The ionisation energy of MgSiN2 (I-42d) is calculated at several values of thickness of a film with (110) faces with HSE06@PBE in GPAW, until it reaches 6.256 eV to within 0.006 eV. All structures used here had previously been relaxed with PBEsol. Results can only be obtained for 4.9, 6.5, 8.1 and 9.8 Å.

The search begins at 8.1 Å, which gives 6.245 eV. The value is below the target. One run alone does not indicate the direction, so a second is made at 9.8 Å, giving 6.259 eV. As this is within the tolerance around the target, the search ends.